Target transverse strain for BaNiF4 (Cmc2_1): a scan over strain along [100] under uniaxial stress

We seek the strain along [100] under uniaxial stress for which the transverse strain of BaNiF4 (Cmc2_1) equals 0.460 % within 0.070 %. The calculations are done with PBEsol using VASP 6.6.1. Calculations could be carried out at -1.5, -0.75, +0.75 and +1.5 % and at no other settings.

A first calculation at +0.75 % returns -0.329 %. The result so far is too low. It is known that a crystal that is stretched in one direction usually shrinks across it. The next run therefore uses -0.75 %. It gives 0.329 %.

The last change helped but was not enough. The next setting is -1.5 %, which gives 0.679 %. The target of 0.460 % is not reached within the tolerance by any available setting. It lies between the results of the neighbouring settings -1.5 % and -0.75 %. The nearer result is 0.329 %, obtained with -0.75 %. A linear estimate places the target at about -1.03 %.